Finding the shear strain between [1-100] and [0001] that gives FeNi (WC type) a wanted mean nearest-neighbour distance

For FeNi (WC type), we look for the shear strain between [1-100] and [0001] that brings the mean nearest-neighbour distance to 2.4976 Å, within 0.0020 Å. Each setting is calculated with optB88-vdW, using VASP. Only the following settings can be run: 0, +1.5, +3 and +4.5 %.

Starting at 0 %, the value comes out as 2.5047 Å. Next run: +3 %, which gives 2.4812 Å. It was chosen because the first run used a setting at one end of the range and gave too high a value, so all remaining candidates lie on one side. Drawing a straight line through the last two points puts the target near +0.9 %. We run at +1.5 %, the closest setting, and get 2.4973 Å. The result falls within the tolerance. No further runs are needed.

For reference, here are the runs described above, listed in the order they were done.

| strain (%) | mean nearest-neighbour distance (Å) |
|---|---|
| 0 | 2.5047 |
| 3 | 2.4812 |
| 1.5 | 2.4973 |